The question is which of 10 films with (100) faces reaches an ionisation energy of 7.39 eV, within 0.20 eV. I compute the candidates one by one with PBE in Quantum ESPRESSO. Earlier calculations provide the mean nearest-neighbour distance for each candidate, as follows.

```
candidate         crystal structure    film  mean nearest-neighbour distance (Å)
AlIn4P5(100)                    I-4   9.3 Å                                2.497
Zn5TeSe2S2(100)               I-4m2   6.1 Å                                2.398
MgGeN2(100)                  Pna2_1   8.3 Å                                1.864
AlIn2Cu3O6(100)                C2/m  21.4 Å                                1.902
LaCoSi(100)                  P4/nmm   4.1 Å                                2.307
Mg3Zn2O5(100)                  C2/m   8.7 Å                                1.998
AlGaO3(100)                    C2/m  17.7 Å                                1.864
HfTiO4(100)                 P-42_1m   4.8 Å                                1.867
AlFeF5(100)                    Immm   9.0 Å                                1.828
Cs5Sr2BiSb2(100)               I4mm  12.0 Å                                3.651
```

Among films with (100) faces, those with a larger mean nearest-neighbour distance have mostly shown a lower ionisation energy in earlier results. I relied on this when selecting candidates.

1. HfTiO4(100) comes first, and its ionisation energy is 7.76 eV.
2. Since the value is above the target, I choose Mg3Zn2O5(100), whose mean nearest-neighbour distance is larger at 1.998 Å. Its result is 4.25 eV.
3. To bring the value up, I pick AlIn2Cu3O6(100), with a smaller mean nearest-neighbour distance (1.902 Å), and get 5.65 eV.

The search ends here with no match. Judging by what I have computed and by the rule I followed, the mean nearest-neighbour distance should lie between 1.867 Å and 1.902 Å. Among the candidates I have not yet tried, none lies there. Of all the crystals I did compute, HfTiO4(100) came closest, with 7.76 eV.